The aim was to identify the biaxial strain in the (100) plane at which GeSe (rock salt) has a mean nearest-neighbour distance of 2.8310 Å, within 0.0020 Å. To this end, rev-vdW-DF2 calculations were carried out with VASP. No runs are possible at settings other than -0.8, 0, +0.8 and +1.6 %.

The first calculation, performed at 0 %, yielded 2.8194 Å.

The value obtained so far was too low. Since stretching a crystal usually moves its atoms apart, the search moved to +0.8 %, which gave 2.8248 Å.

A straight line through the last two runs reaches the target at about +1.72 %. The nearest available setting, +1.6 %, gave 2.8306 Å.

The target of 2.8310 Å is thus met within the tolerance, and the search was concluded after three runs.